Screening crystals that contain bismuth for a target electronic permittivity

I was looking for one among 10 crystals that contain bismuth with an electronic permittivity of 5.965, to within 0.200. Each candidate was calculated in turn in VASP 6.6.1 using LDA.

Values of band gap for all candidates were available from earlier calculations, as follows:

```
candidate          band gap (eV)
ScAlBi2O6 (R3)             2.912
LaScAlBiO6 (R3)            2.934
NaBiF4 (R-3m)              4.440
K2SnBiAsS6 (P3)            1.294
AgBiF4 (R-3m)              2.116
LiBiF4 (R-3m)              4.158
K2SnBi2S6 (P-31m)          1.000
LaAl2BiO6 (R32)            2.754
NaTi2BiO6 (P4mm)           2.266
SnPbBi2O6 (R3)             2.042
```

Among crystals that contain bismuth, earlier results showed band gap and electronic permittivity mostly moving in opposite directions: a larger band gap usually meant a lower electronic permittivity. This guided the choice.

The first candidate was SnPbBi2O6, and its electronic permittivity came out as 6.847. The result was above the target, so the next candidate needed a larger band gap. I chose LaAl2BiO6 (2.754 eV), which gave 5.886. The result was within the tolerance, so the search among the crystals ended here after two runs.